**Searching among sheets that contain sulfur for a crystal with a prescribed electron affinity**

Which of 13 sheets that contain sulfur has an electron affinity of 4.137 eV, to within 0.070 eV? To answer this, the electron affinity is calculated candidate by candidate with r2SCAN, using VASP 6.6.1. The crystal structures were taken from an earlier relaxation with PBE+D3(BJ).

The table below gives, for each candidate, the band gap obtained in earlier calculations.

```json
[
  {"candidate": "GaS", "form": "4 layers", "band gap (eV)": 2.1},
  {"candidate": "WS2", "form": "parallel, S over S", "band gap (eV)": 1.8},
  {"candidate": "PtS2", "form": "single layer", "band gap (eV)": 2.0},
  {"candidate": "ZrS2", "form": "turned 180°, S over S", "band gap (eV)": 1.3},
  {"candidate": "HfSn2S6", "form": "2 layers", "band gap (eV)": 1.3},
  {"candidate": "TiSn2S6", "form": "2 layers", "band gap (eV)": 0.8},
  {"candidate": "MoSeS", "form": "single layer", "band gap (eV)": 1.8},
  {"candidate": "SnS2", "form": "2 layers", "band gap (eV)": 1.8},
  {"candidate": "Hf2TiSnS8", "form": "single layer", "band gap (eV)": 1.0},
  {"candidate": "Hf3Se2S4", "form": "single layer", "band gap (eV)": 1.2},
  {"candidate": "ZrHf2Se3S3", "form": "single layer", "band gap (eV)": 1.0},
  {"candidate": "GeSnS4", "form": "2 layers", "band gap (eV)": 1.1},
  {"candidate": "InS", "form": "2 layers", "band gap (eV)": 1.9}
]
```

The choice of candidate follows a trend seen in earlier results for sheets that contain sulfur: where the band gap is larger, the electron affinity is mostly smaller. For Hf2TiSnS8, with which the search opens, the result is 5.702 eV. Because the last result is too high, we move to PtS2, whose band gap of 2.0 eV is larger. The calculation yields 4.607 eV. This is too high, so the next candidate should have a larger band gap. We choose GaS, whose band gap is 2.1 eV, and obtain 3.926 eV. In total, three runs were carried out, and the search ends without locating the wanted crystal. From the trend in the results and the guiding rule, its band gap ought to lie between 2.0 eV and 2.1 eV, but the remaining candidates all fall outside this window. The nearest value found belongs to GaS and amounts to 3.926 eV.